Among 10 crystals that contain lead, you look for a minimum direct gap of 1.6 eV, with a tolerance of 0.1 eV. The calculations run one by one in VASP with RPBE. The structures come from an earlier relaxation with PBE, not with the method used here. You start from the known mean atomic masses of the candidates, listed below.

| candidate | mean atomic mass (u) |
|---|---|
| Si4PbC5 (R3m) | 37.96 |
| CaZr2PbO6 (P4/mmm) | 52.57 |
| Ge3PbTe2SeS (Pm) | 98.92 |
| PbAs2O6 (P-31m) | 50.34 |
| SiPb2O4 (I4/mmm) | 72.35 |
| ScPb2AsO6 (Imm2) | 63.03 |
| ScPb2BiO6 (Imm2) | 76.43 |
| ScPb2SbO6 (Imm2) | 67.71 |
| Pb5SeS4 (C2/m) | 124.32 |
| ZrTiPb2O6 (Pmm2) | 64.95 |

We pick candidates with a simple rule that holds for crystals that contain lead: a higher mean atomic mass usually comes with a smaller minimum direct gap.

First you compute ScPb2AsO6 and get 2.6 eV. That is too high, so the next candidate has a higher mean atomic mass: Ge3PbTe2SeS, with 98.92 u. It gives 0.5 eV. A linear estimate from the last two results points to a mean atomic mass near 80.12 u. The closest remaining candidate is ScPb2BiO6 (76.43 u), which yields 1.6 eV. That matches the target of 1.6 eV, and the search ends after three runs.